Among 10 crystals of space group R32, a crystal with a formation energy of -2.615 eV/atom, to within 0.090 eV/atom, was sought. Candidates were calculated one after another with PBE, using CP2K. Values of the mean nearest-neighbour distance for each candidate were available from earlier calculations and are listed in the following table.

| candidate | mean nearest-neighbour distance (Å) |
|---|---|
| YAlO3 | 2.027 |
| AlInO3 | 1.995 |
| GaInSe3 | 2.664 |
| Au5Sn | 2.939 |
| GaInO3 | 2.063 |
| Cr3Mo3Si2 | 2.422 |
| LuGaO3 | 2.081 |
| GaInTe3 | 2.886 |
| GaInS3 | 2.513 |
| AlBiO3 | 2.043 |

For crystals of space group R32, previous results indicated that the mean nearest-neighbour distance and the formation energy mostly rose together, those with a larger mean nearest-neighbour distance having a higher formation energy. This informed the selection. The first candidate was YAlO3, whose formation energy came out as -3.075 eV/atom. The value lay below the target, so the search moved to a larger mean nearest-neighbour distance. For LuGaO3, with 2.081 Å, the calculation gave -2.558 eV/atom. This crystal matched the target of -2.615 eV/atom, and the search ended after two runs.